**Finding a target minimum direct gap among crystals of space group R-3m that contain selenium**

Among 9 crystals of space group R-3m that contain selenium, we look for one with a minimum direct gap of 0.247 eV, within 0.050 eV. We calculate candidates one by one with PBE+D3(BJ) in Quantum ESPRESSO. We already know the mean atomic mass of every candidate, as the table shows.

| candidate | mean atomic mass (u) |
|---|---|
| MgIn2Se4 | 81 |
| BiSbTeSe2 | 123 |
| PbBi6Se10 | 132 |
| As2Se3 | 77 |
| LiAlSe2 | 48 |
| As2Te2Se | 97 |
| Sb2Te2Se | 116 |
| Bi2Se3 | 131 |
| NaInSe2 | 74 |

Earlier results for crystals of space group R-3m that contain selenium show that those with a higher mean atomic mass mostly have a smaller minimum direct gap. We use this to guide the choice.

The first candidate is MgIn2Se4. It gives 0.416 eV.

The value is too high. Next comes As2Te2Se, whose mean atomic mass of 97 u is higher, and it gives 0.239 eV.

The result lies within the tolerance of the target, which makes this the crystal we seek.